Runs with PBEsol in VASP determine at which strain along [001] under uniaxial stress the density of V2Co3Cu3 (C2/m) equals 8.81 g/cm³, within 0.01 g/cm³. For this question, the workflow performs runs at -4.5, -3, -1.5 and 0 % and at no intermediate setting.

The search begins at -4.5 %, with a result of 8.89 g/cm³. Because stretching a crystal usually lowers its density, a result that is too high points to -3 % as the next setting. That run gives 8.87 g/cm³. The last step moved in the right direction but not far enough, so the next run goes further, to -1.5 %. It gives 8.84 g/cm³. A straight line through the last two runs reaches the target at about 0.0 %. The nearest available setting is 0 %, which gives 8.81 g/cm³. The target of 8.81 g/cm³ is met within the tolerance, so no further run is needed.

For reference, the following table lists the runs described above in chronological order.

| strain (%) | density (g/cm³) |
|---|---|
| -4.5 | 8.89 |
| -3 | 8.87 |
| -1.5 | 8.84 |
| 0 | 8.81 |